Finding the strain along [100] under uniaxial stress at which VW3S8 (Pmm2) attains a chosen transverse strain

This section concerns the strain along [100] under uniaxial stress needed for the transverse strain of VW3S8 (Pmm2) to reach -0.29 %, within a tolerance of 0.03 %. I ran PBE+D3(BJ) calculations in VASP 6.6.1 at successive settings. Calculations can be carried out only at the following settings: -1.6, -0.8, +0.8 and +1.6 %.

I started the search at -1.6 %, which gave 0.26 %.

Given that a crystal that is stretched in one direction usually shrinks across it, and that the value so far was too high, the appropriate next setting was +0.8 %. At this setting I found -0.13 %.

A straight line through the last two runs reaches the target at about +1.78 %. The nearest available setting is +1.6 %, which gave -0.27 %.

This is close enough to -0.29 % to fall within the tolerance, so no further runs were needed.